At which strain along [110] under uniaxial stress does the mean nearest-neighbour distance of FeBiSO2 (P4mm) reach 2.137 Å, within 0.001 Å? We answer this with PBE calculations in the unnamed plane-wave code. The accessible settings are restricted to 0, +1.5, +3 and +4.5 %.

The run at 0 % returns 2.131 Å. The current value is too low, and stretching a crystal usually moves its atoms apart. The search therefore moves to +3 %, with 2.142 Å. A straight line through the last two runs reaches the target at about +1.6 %. The nearest available setting, +1.5 %, gives 2.136 Å. This satisfies the tolerance, and the search is complete after three runs.